# Films that contain ruthenium with a prescribed surface energy

Search among 13 films that contain ruthenium for a surface energy of 2.20 J/m², within 0.05 J/m². Each candidate is calculated separately with PBE, using the unnamed plane-wave code. The table gives the mean nearest-neighbour distance of the candidates, taken from earlier calculations.

| candidate | crystal structure | film | mean nearest-neighbour distance (Å) |
|---|---|---|---|
| GdPdRuSi2(100) | I-4m2 | 6.1 Å | 2.5216 |
| CuAuPtRu(110) | Pmm2 | 6.7 Å | 2.6394 |
| RuSi(001) | P2_13 | 7.1 Å | 2.4250 |
| TiNbRu2(110) | P4/mmm | 6.5 Å | 2.6534 |
| LiLa2RuO6(010) | P2_1/c | 8.7 Å | 2.0193 |
| NiPtRu2(010) | C2/m | 8.1 Å | 2.5403 |
| NiRuSiSn(100) | Pmn2_1 | 7.4 Å | 2.3541 |
| Al2CoRu(110) | Heusler | 10.4 Å | 2.5152 |
| RuWO4(100) | Cmmm | 10.2 Å | 1.9283 |
| Al4CuRu(100) | P4/nmm | 6.2 Å | 2.4821 |
| Ti3Ta3Cu2Ru4(10-10) | P-3m1 | 11.4 Å | 2.5881 |
| LuRu2Si2(100) | I4/mmm | 8.3 Å | 2.4982 |
| SrRuO3(001) | Pnma | 5.6 Å | 2.0349 |

Earlier results for films that contain ruthenium show that those with a larger mean nearest-neighbour distance mostly have a higher surface energy. This guides the choice of the next candidate.

For Al2CoRu(110), the first candidate, the calculated surface energy is 2.26 J/m². To lower the result, Al4CuRu(100) is taken next, with a smaller mean nearest-neighbour distance of 2.4821 Å. It gives 1.32 J/m². Too low, so a larger mean nearest-neighbour distance is chosen: LuRu2Si2(100), at 2.4982 Å. Result: 2.20 J/m². This is the crystal that was looked for. The search took three runs.